Search over thickness of a film with (001) faces for the target ionisation energy of MgSiO3 (C2/m)

The aim here is to find the thickness of a film with (001) faces at which MgSiO3 (C2/m) has an ionisation energy of 5.772 eV, to within 0.004 eV. The runs were done with revPBE in SIESTA. Structures were relaxed with PBEsol first, and the properties were then calculated on those fixed structures with a different method. Bear in mind that we can only look at 5.5, 11, 16.5 and 22.1 Å, since those are the settings for which runs can be done here.

The first run, at 16.5 Å, gives 5.784 eV. The result lies above the target. To learn which way to move, a second run was made at 5.5 Å, and it gives 6.215 eV. Since the value moved away from the target, the next run was made at 22.1 Å, on the other side. The result is 5.775 eV. That is close enough to the target of 5.772 eV, and the search ends.